### Search over share of Sn replaced by Ge for the target mean nearest-neighbour distance of ScAuSn (half-Heusler)

Target: a mean nearest-neighbour distance of 2.78 Å for ScAuSn (half-Heusler), tolerance 0.01 Å. Variable: share of Sn replaced by Ge. Calculations: PET-OMat-S in UPET. The set of permitted settings is 0, 25, 50, 75 and 100 %. Runs outside this set are not possible.

At 50 %, the first result is 2.76 Å.

Since the result falls short of the target and a single point gives no direction, a probe at 25 % follows. It returns 2.78 Å. This satisfies the tolerance, so no further runs are needed. Total: two runs.